**Search for a target band gap among crystals that contain molybdenum**

The band gap of 12 crystals that contain molybdenum is calculated one candidate at a time, with HSE06@PBE in GPAW, until one comes within 0.080 eV of 3.431 eV. These calculations used structures relaxed in advance with rVV10.

The candidates and their known mean atomic mass are listed below.

```
candidate          mean atomic mass (u)
MoS2 (P6_3/mmc)                    53.4
WMoO6 (Pmc2_1)                     47.0
MoSe2 (P6_3/mmc)                   84.6
WMoSe4 (P-3m1)                     99.3
WMoO6 (P2_1/m)                     47.0
MoO3 (P2_1/m)                      36.0
WMo3Te6Se2 (P3m1)                 116.3
WMoTe4 (Pmmn)                     131.7
WMo3Te8 (Pmm2)                    124.4
Mo2Te3Se (P3m1)                   108.9
MoS2 (R3m)                         53.4
WMoS4 (P-6m2)                      68.0
```

Earlier results for crystals that contain molybdenum show that a higher mean atomic mass mostly goes with a smaller band gap. This tendency guided the choice of candidates.

The first calculation, for WMo3Te8, yields a band gap of 1.120 eV. The result lies below the target, so MoO3, whose mean atomic mass is lower at 36.0 u, is calculated next. It yields 3.451 eV. This crystal is therefore the one sought.